We searched 11 crystals of two elements for a minimum direct gap of 0.99 eV within 0.06 eV, running LDA in Elk on one candidate at a time. Structural relaxation had been done separately, with rev-vdW-DF2. The known mean atomic mass of all candidates is given below.

| candidate | mean atomic mass (u) |
|---|---|
| SnTe (P6_3/mmc) | 123.16 |
| ZnO (P6_3/mmc) | 40.69 |
| PbO (P4/nmm) | 111.60 |
| AlN (P-6m2) | 20.49 |
| PbS (Cmcm) | 119.63 |
| BN (Fmm2) | 12.41 |
| AlP (P6_3/mmc) | 28.98 |
| WO2 (P6_3/mmc) | 71.95 |
| InCl (Cmcm) | 75.13 |
| HfSe2 (CdI2 type) | 112.14 |
| GeTe (R3m) | 100.11 |

We relied on a trend seen earlier for crystals of two elements, where those with a higher mean atomic mass mostly had a smaller minimum direct gap.

The minimum direct gap of PbO, the first candidate, was 2.14 eV. Too high: the next choice was PbS, whose mean atomic mass was higher at 119.63 u. The result was 0.96 eV. This crystal was the one sought, which ended the search.